From a set of 8 crystals of space group Imm2, a crystal with an effective electron mass of 1.2 mₑ is sought, with a tolerance of 0.1 mₑ. The effective electron mass is computed for one candidate at a time using PBEsol in VASP. All calculations were performed on structures that had been relaxed beforehand with PBE.

The table below lists the previously calculated band gap for each of the candidates.

```
candidate  band gap (eV)
Zn3SO2               0.4
Cd3TeSeS             0.3
ZrTi2GeO8            1.4
HfAl2PbO6            2.9
BeCd2Se2S            1.0
Si3Ge3N8             2.0
Li3GeC2              0.9
Li4Ag4SO3            1.1
```

The selection of candidates is guided by earlier results for crystals of space group Imm2, in which a larger band gap mostly goes with a larger effective electron mass.

The first candidate is Zn3SO2, whose effective electron mass comes out as 0.1 mₑ. As the result is too low, a candidate with a larger band gap is taken next. For HfAl2PbO6 (2.9 eV), the calculation gives 1.1 mₑ. This is the crystal that was sought, and the search concludes here.